The question is at what biaxial strain in the (100) plane the band gap of LaYAl2O6 (I-42m) equals 3.68 eV, give or take 0.02 eV. Each run is a PBE calculation in SIESTA. The crystal structures were relaxed beforehand with PBEsol. Only a fixed set of settings can be run here: 0, +1, +2 and +3 %.

At +3 %, the result is 3.36 eV. Too low on the first run, at the edge of the range. Only one direction is left to search. With +2 %, the result is 3.48 eV.

Drawing a straight line through the last two results gives roughly +0.3 %. The nearest setting we can use is 0 %, and it gives 3.69 eV. Close enough to the target of 3.68 eV. The search ends after three runs.